Target: a volume per atom of 14.397 Å³ for W3MoO12 (Pmm2), with a tolerance of 0.010 Å³. The setting to vary is the strain along [010] under uniaxial stress, and the calculations use SevenNet-0 in SevenNet. We can only run the calculations at -3, -1.5, 0, +1.5 and +3 %.

At 0 %, the first result is 14.486 Å³. So far the result is too high. We know that stretching a crystal usually gives it more volume, so the next run uses -1.5 %. It gives 14.432 Å³. A straight line through the last two runs reaches the target at about -2.5 %. The nearest available setting is -3 %, which gives 14.376 Å³. The target of 14.397 Å³ lies between the results for -3 % and -1.5 %, which are neighbouring settings, but neither result is within the tolerance. The closest is -3 %, with 14.376 Å³. A straight line between the two results reaches the target at about -2.4 %.